MgO (rock salt): biaxial strain in the (001) plane needed for a given density

For MgO (rock salt), the question is which biaxial strain in the (001) plane gives a density of 3.480 g/cm³ within 0.007 g/cm³. Each run is a rigid-ion Morse calculation in LAMMPS 22 Jul 2025. The answer is limited to the computed settings, which are -1.6, -0.8, 0, +0.8 and +1.6 %.

Starting at 0 %, the run gives 3.511 g/cm³.

So far the value is too high. It is known that stretching a crystal usually lowers its density. Accordingly +1.6 % is tried next and yields 3.439 g/cm³.

By linear estimate from the last two runs, the target lies near +0.69 %. The run at +0.8 %, the closest setting available, gives 3.475 g/cm³.

The result lies within the tolerance, and the search stops here.

All runs described above are listed below in the order in which they were made.

```
strain (%)  density (g/cm³)
0                     3.511
1.6                   3.439
0.8                   3.475
```